We want the lattice parameter c of WSi2 (I4/mmm) to be 7.73 Å, within 0.01 Å, and vary the pressure to get there. The calculations use PET-OMAD-S in UPET 0.3.1. The available settings are 0, 2.5, 5 and 10 GPa. Runs at other values are not possible.

Starting at 2.5 GPa, the value comes out as 7.79 Å.

The value so far is too high. Since pressure usually shortens the lattice parameters, the next setting should lie on the side that corrects this, so the next run uses 5 GPa. It gives 7.77 Å.

A straight line through the last two runs reaches the target at about 10.0 GPa. The nearest available setting is 10 GPa, which gives 7.73 Å.

With this, the target 7.73 Å is met within the tolerance. The search is complete.